Finding the shear strain between [0001] and [11-20] that gives Ag (P6_3/mmc) the wanted mean nearest-neighbour distance

At which shear strain between [0001] and [11-20] does the mean nearest-neighbour distance of Ag (P6_3/mmc) reach 2.935 Å, within 0.002 Å? I answer this question with PBE calculations in ABINIT. I can only run the calculation at the following settings: 0, +1.5, +3 and +4.5 %.

I begin at +1.5 %, which gives 2.918 Å.
This falls short of the target. To learn which way the value moves, I need a second run, and at +3 % I get 2.902 Å.
A linear estimate based on the last two runs gives about -0.1 %. Since 0 % is the nearest setting available, I run it and find 2.936 Å.
That is close enough to the target of 2.935 Å, and I stop after three runs.

To close, I list the runs described above in the table below, kept in the order in which I ran them.

| strain (%) | mean nearest-neighbour distance (Å) |
|---|---|
| 1.5 | 2.918 |
| 3 | 2.902 |
| 0 | 2.936 |